Candidate search for a specified mean nearest-neighbour distance among crystals that contain antimony

Calculations with PET-OMat-S in UPET were run on one candidate at a time to find which of 9 crystals that contain antimony had a mean nearest-neighbour distance of 2.31 Å, within 0.02 Å.

For each candidate, the mean atomic mass was known beforehand:

```
candidate,mean atomic mass (u)
TlSbS2 (R-3m),97.56
Mn2Cu2SbAs (P4mm),72.27
In4SbAs2P (Cm),95.23
Al2In3Sb3As2 (R3m),91.35
Al3GaIn2SbAs5 (Cm),73.06
AlGa3Sb4 (P3m1),90.40
NaSb3O9 (P6/mmm),40.94
Mn6AlBSb (P-6),54.35
Al2GaIn3Sb3As3 (P31m),88.18
```

Among crystals that contain antimony, a higher mean atomic mass had mostly gone with a larger mean nearest-neighbour distance in earlier results, and the choice was guided by this.

1. The first calculation, for Al2In3Sb3As2, gave 2.67 Å.
2. To bring the value down toward the target, Mn6AlBSb was taken next for its lower mean atomic mass of 54.35 u. The result was 2.30 Å.

The target was met by Mn6AlBSb, at 2.30 Å, after two runs in total.